**Setting the transverse strain of CoRu3 (Imm2) by strain along [010] under uniaxial stress**

At what strain along [010] under uniaxial stress does the transverse strain of CoRu3 (Imm2) reach 0.8 %, within 0.1 %? We answer this with PBEsol calculations in Quantum ESPRESSO. We can carry out calculations at -3, -1.5, +1.5 and +3 %, and at no other settings.

The run at +1.5 % comes out at -0.3 %. A crystal that is stretched in one direction usually shrinks across it, as is well established. With the value too low, the search moves to -3 % and obtains 0.9 %.

That is within the tolerance of the target, so the search stops here. An interpolation puts exactly 0.8 % at about -2.62 %.